Which strain along [001] under uniaxial stress brings the minimum direct gap of ZrO2 (P2_1/c) to 5.776 eV? We accept results within 0.020 eV. Each run is done with GPAW 26.7.0 at the HSE06@PBE level. Before these calculations, all structures had been relaxed with r2SCAN. Runs can be done at -4.5, -3, -1.5 and 0 % and nowhere else. Any answer has to come from one of these settings.

The first run, at 0 %, gives 5.603 eV. Run one sat at the edge of the available settings. The value it gave was too low. So the search can only move one way from here. Next up is -3 %, which gives 5.776 eV. This matches 5.776 eV within the tolerance. No further runs are needed.